## Which strain along [0001] under uniaxial stress gives Ti3VC2N2 (R-3m) the mean nearest-neighbour distance we want?

Using PET-OMAD-S in UPET, I look for the strain along [0001] under uniaxial stress at which the mean nearest-neighbour distance of Ti3VC2N2 (R-3m) equals 2.085 Å, within 0.001 Å. You can choose among -1.6, -0.8, 0, +0.8 and +1.6 %, since these are the settings at which runs can be done.

At 0 %, the first result is 2.089 Å. With the value too high, I look at what we know: stretching a crystal usually moves its atoms apart. This points me to −0.8 %, and that run gives 2.087 Å. A straight line through the last two runs reaches the target at about −1.60 %. The nearest setting available is −1.6 %, and it gives 2.085 Å. The result lies within the tolerance, so I am done after three runs.